At which biaxial strain in the (0001) plane does Cd4TeSe2S (P3m1) attain an in-plane stress of 0.65 GPa (tolerance 0.20 GPa)? This is addressed with PBEsol calculations performed in Quantum ESPRESSO. Calculations are available only at the following settings: -2, -1, +1 and +2 %.

Starting at −2 %, the calculation returns −1.66 GPa.

It is known that more stretching needs more tensile stress. As the value so far is too low, the search moves to −1 %, which gives −0.82 GPa.

A straight line through the last two runs reaches the target at about +0.8 %. The nearest available setting, +1 %, gives 0.75 GPa.

With this result inside the tolerance, the search concludes after three runs.

The complete run sequence, in order of execution, is given below.

```
strain (%)  in-plane stress (GPa)
−2                          −1.66
−1                          −0.82
1                            0.75
```